Determination of the strain along [010] under uniaxial stress at which ZrTiSi4 (F222) attains a specified density

A value of the strain along [010] under uniaxial stress is sought for which ZrTiSi4 (F222) has a density of 4.49 g/cm³, within 0.01 g/cm³. The density is calculated with PBE using SIESTA. No settings other than -0.8, 0, +0.8 and +1.6 % are available for runs.

The first run, at 0 %, gives 4.47 g/cm³. The current value being too low, the next setting is taken on the side indicated by the fact that stretching a crystal usually lowers its density. At -0.8 %, 4.50 g/cm³ is found. The target of 4.49 g/cm³ is thus reached within the tolerance, and the search ends here. The exact target, 4.49 g/cm³, corresponds to about -0.533 % when the runs are interpolated.